## Finding the biaxial strain in the (001) plane that gives MnCo2Si (Heusler) a set in-plane stress

Find, with PBEsol in Quantum ESPRESSO, the biaxial strain in the (001) plane that gives MnCo2Si (Heusler) an in-plane stress of 3.44 GPa within 0.80 GPa. The available settings are -2.4, -1.2, +1.2 and +2.4 %, and no others.

First, at +2.4 %, the result is 7.53 GPa. So far the value is too high, and more stretching needs more tensile stress. This points to +1.2 %, giving 3.85 GPa. The result is close enough to 3.44 GPa, so the search is complete after two runs.